This section finds the share of Cd replaced by Hg at which CdTe (zinc blende) has a lattice parameter a of 6.638 Å, within 0.002 Å. The runs use PBE in the unnamed plane-wave code. The calculations cover only the settings 0, 25, 50, 75 and 100 %.

At 25 %, the first run gives 6.626 Å. This is too low. One run does not show which way to go. So a second run is made at 0 %. It gives 6.618 Å. The last step went the wrong way. The next run is at 50 %, on the other side. It gives 6.637 Å. With this, the target is reached. Three runs were needed in total.

The table below lists all runs in the order in which they were made.

```json
[
  {"share replaced (%)": 25, "a (Å)": 6.626},
  {"share replaced (%)": 0, "a (Å)": 6.618},
  {"share replaced (%)": 50, "a (Å)": 6.637}
]
```